This section searches 11 crystals of space group I4/mmm for one with a formation energy of -0.399 eV/atom within 0.030 eV/atom. Each candidate's formation energy is calculated in turn with PBEsol, using VASP 6.6.1.

The mean nearest-neighbour distance of each candidate is known from earlier calculations and is listed below.

```
candidate  mean nearest-neighbour distance (Å)
Zr2TaN3                                   2.22
NiCu3                                     2.49
Co8Pt                                     2.41
SrN2                                      1.66
InBi3N4                                   2.41
P2SeO2                                    2.18
BaN2                                      1.71
ScZn2Ge2                                  2.60
Co4Ni3                                    2.44
Zr2Ta3C5                                  2.22
CaN2                                      1.61
```

For crystals of space group I4/mmm, previous results indicate that the formation energy is mostly higher where the mean nearest-neighbour distance is larger, and the search makes use of this.

1. A first calculation, for CaN2, returns -0.663 eV/atom.
2. This is too low, so a crystal with a larger mean nearest-neighbour distance comes next: BaN2, whose mean nearest-neighbour distance is 1.71 Å. It gives -0.680 eV/atom.
3. BaN2 does not follow the expected trend: its result is further from the target. The mean nearest-neighbour distance alone is therefore not a reliable guide, and the search carries on. Since the result is below the target, P2SeO2 is chosen next for its larger mean nearest-neighbour distance of 2.18 Å. Its result is -0.394 eV/atom.

The result is within tolerance of the target, which identifies this as the crystal sought.